Biaxial strain in the (111) plane as a means of setting the maximum zone-centre phonon frequency without LO shift of AlN (zinc blende)

This study identifies, by calculation, the biaxial strain in the (111) plane required for the maximum zone-centre phonon frequency without LO shift of AlN (zinc blende) to equal 674.2 cm⁻¹ within 3.0 cm⁻¹. All runs use PBE as implemented in Quantum ESPRESSO. Runs are available exclusively at -2, -1, 0, +1 and +2 %, and no intermediate settings were examined.

The search begins at 0 %, where the value is 635.7 cm⁻¹.

With the result too low and only one point available, the trend cannot be inferred, so we also calculate at −1 %, obtaining 654.6 cm⁻¹.

A linear estimate from the two latest runs gives approximately −2.0 %. Running at the nearest available setting, −2 %, yields 672.4 cm⁻¹.

The result agrees with 674.2 cm⁻¹ to within the tolerance, so the search ends here, after three runs in total.